Goal: a band gap of 1.717 eV ± 0.080 eV among 8 crystals that contain scandium. Candidates are calculated one by one (PBE, SIESTA 5.4.2).

From earlier calculations, the candidates have the following volumes per atom.

```
candidate  structure  volume per atom (Å³)
ScBiN2          C2/m                  14.6
Sc5In2N7        C2/m                  12.0
ScGaN2         P-6m2                  12.7
Li6LaSc         R-3m                  23.0
ScZr3N          Cmcm                  19.4
LuScGaAu       F-43m                  20.8
ScAl3N4        Pm-3m                   9.4
Sr2ScNbO6     P4/mmm                  13.6
```

For crystals that contain scandium, earlier results link a larger volume per atom mostly to a smaller band gap. The next candidate is picked accordingly. For ScBiN2, tried first, the band gap comes out at 0.415 eV. Too low. Next is ScAl3N4, whose volume per atom is smaller (9.4 Å³). Result: 2.070 eV. The last two results, joined by a straight line, point to a volume per atom near 10.5 Å³. Sc5In2N7, at 12.0 Å³, comes nearest and gives 0.910 eV. No remaining candidate lies in the required volume per atom window of 9.4 Å³ to 12.0 Å³, which follows from the results and the rule that guided the search. The search therefore stops here, after three runs. Closest was ScAl3N4, at 2.070 eV.